The aim was to find the pressure at which the volume per atom of ZrW2Mo (P2/m) reached 17.1 Å³, within 0.1 Å³. This was answered with PBE calculations in GPAW. The set of settings was fixed in advance at 0, 5, 10 and 20 GPa, so runs could be made at these values only.

The run at 5 GPa came first and gave 16.7 Å³.
So far the value had been too low. It is known that pressure lowers the volume per atom. On that basis 0 GPa was chosen next, and it gave 17.1 Å³.
This was close enough to 17.1 Å³, and the search was closed after two runs.